## The work function of films with (100) faces: finding a match to a target

Among 15 films with (100) faces, one with a work function of 4.1 eV, within 0.1 eV, is sought. Candidates are calculated one at a time with PBE in VASP.

The mean nearest-neighbour distance of the candidates, taken from earlier calculations, is listed below.

\begin{tabular}{lrrr}
\hline
candidate & crystal structure & film & mean nearest-neighbour distance (Å) \\
\hline
NiSb2(100) & Pnnm & 5.2 Å & 2.45 \\
CoB(100) & Pnma & 10.3 Å & 1.94 \\
ZrHfGe2(100) & Pmmn & 6.0 Å & 2.74 \\
YSc4N5(100) & C2/m & 4.7 Å & 2.04 \\
CoNiPt(100) & Imm2 & 4.0 Å & 2.44 \\
Ba4BiSb(100) & I4mm & 5.3 Å & 3.50 \\
Cs2ZrAsP(100) & Immm & 5.2 Å & 2.89 \\
CoNiSi2(100) & Pmn2\_1 & 9.5 Å & 2.25 \\
CoAuAs2S2(100) & P2\_1 & 11.8 Å & 2.34 \\
HfW(100) & Cmmm & 10.0 Å & 2.77 \\
PdIr4(100) & C2/m & 7.9 Å & 2.62 \\
LaSi2(100) & I4\_1/amd & 6.5 Å & 2.60 \\
WP(100) & Pnma & 8.5 Å & 2.45 \\
TiPtSi2(100) & Pmn2\_1 & 5.4 Å & 2.48 \\
InBi(100) & P4/nmm & 19.9 Å & 3.13 \\
\hline
\end{tabular}

For films with (100) faces, earlier results link a larger mean nearest-neighbour distance to lower values of work function in most cases, which guides the choice of candidate.

The first candidate is WP(100), with a work function of 4.9 eV.

This is more than the target, which points toward a larger mean nearest-neighbour distance. HfW(100), with 2.77 Å, gives 3.7 eV.

Through the last two results, a straight line meets the target near a mean nearest-neighbour distance of 2.66 Å. PdIr4(100), with 2.62 Å, is closest of those left and gives 5.4 eV.

Linear estimate from the last two results: a mean nearest-neighbour distance of about 2.73 Å. Next is ZrHfGe2(100), nearest at 2.74 Å, giving 4.0 eV.

This is the crystal that was looked for, and the search ends.